# The biaxial strain in the (001) plane at which LiZnPS4 (I-4) attains a prescribed minimum direct gap

At which biaxial strain in the (001) plane does the minimum direct gap of LiZnPS4 (I-4) come to 2.778 eV, within a tolerance of 0.010 eV? Calculations with PBEsol, carried out in VASP, are used to answer this. Runs were possible at -4.5, -3, -1.5 and 0 % only, and the discussion below is confined to these settings.

The search begins at 0 %, where the result is 3.029 eV. With the initial run placed at the end of the range and its result lying above the target, every remaining candidate setting lies on a single side. Of these, −1.5 % is taken next, and it gives 2.943 eV. From the last two runs, a linear estimate gives about −4.4 %. Of the available settings, −4.5 % lies closest, and it yields 2.780 eV. The result agrees with the target of 2.778 eV to within the tolerance, so no further runs are required.